### Screening of crystals of space group Pm-3 for a chosen shear modulus

Among 14 crystals of space group Pm-3, we search for one with a shear modulus of 48.59 GPa within 3.00 GPa. Candidates are computed one by one using PET-MAD-S 1.6 in UPET 0.3.1.

The table below lists the mean nearest-neighbour distance of each candidate, known from earlier calculations.

| candidate | mean nearest-neighbour distance (Å) |
|---|---|
| Nb6AlAu | 2.6565 |
| AlMo6Sn | 2.5268 |
| AlGaMo6 | 2.5425 |
| Nb6AuIr | 2.6482 |
| Nb6InPb | 2.7168 |
| IrMo7 | 2.5454 |
| Nb6AlIn | 2.6587 |
| Nb6AlAs | 2.6552 |
| PtIrMo6 | 2.5478 |
| AlIrMo6 | 2.4965 |
| AlPtMo6 | 2.5128 |
| IrW7 | 2.5727 |
| Nb6SnPb | 2.7244 |
| Ta7Ir | 2.6693 |

Among crystals of space group Pm-3, a larger mean nearest-neighbour distance has mostly gone with a lower shear modulus in earlier results. The choice of candidates follows this trend.

For IrMo7, the first candidate, the calculated shear modulus is 98.76 GPa. Since the value is too high, Nb6AlAu is tried next, having a larger mean nearest-neighbour distance of 2.6565 Å. It yields 48.94 GPa. Since this agrees with the target of 48.59 GPa, the search ends with this crystal.